Search among crystals of space group Imm2 for a crystal with the wanted transverse speed of sound

Runs with LDA in CP2K are made on 13 crystals of space group Imm2, one candidate at a time, to find one with a transverse speed of sound of 1.7 km/s to within 0.1 km/s.

The table below gives the mean nearest-neighbour distance of every candidate, taken from earlier calculations.

```
candidate   mean nearest-neighbour distance (Å)
Zn3Hg2SeS4                               2.3652
Al2InSb3                                 2.6609
Al3Sb2P                                  2.4539
In3AsP2                                  2.5422
Si2Ge3Pb                                 2.4105
ZnCd2Te3                                 2.6713
Si3Ge5Sn2                                2.4163
Al2GaSb2As                               2.5099
Si3GeSn2                                 2.4481
GaB2P3                                   2.0132
ZnCd2S3                                  2.3717
Si2Ge2PbC                                2.1032
ZnCd2Se3                                 2.4859
```

The choice is steered by earlier results for crystals of space group Imm2, in which mean nearest-neighbour distance and transverse speed of sound mostly move in opposite directions, a larger mean nearest-neighbour distance going with a lower transverse speed of sound. The calculation for Si3GeSn2, the first candidate, gives 3.1 km/s. Too high. Moving to a larger mean nearest-neighbour distance, we try Al2InSb3 (2.6609 Å), which gives 2.4 km/s. Since that is too high, ZnCd2Te3 is run next for its larger mean nearest-neighbour distance (2.6713 Å). It gives 1.7 km/s. This crystal is the one sought, and the search ends.